At which biaxial strain in the (001) plane does the minimum direct gap of ZrHfGe2O8 (I-4) reach 3.64 eV, within 0.02 eV? PBEsol calculations in Quantum ESPRESSO answer this. The calculations start from structures already relaxed with PBE. Runs are possible at -0.8, 0, +0.8 and +1.6 %, and at no other setting.

The first run, at -0.8 %, gives 4.05 eV. We start at the end of the available settings, and the value comes out too high. The remaining settings all lie on one side, so we take +0.8 % next and find 3.77 eV. A straight line through the last two runs reaches the target at about +1.54 %. The nearest available setting, +1.6 %, gives 3.63 eV. That is close enough to the target 3.64 eV, and the search ends. It takes three runs in total.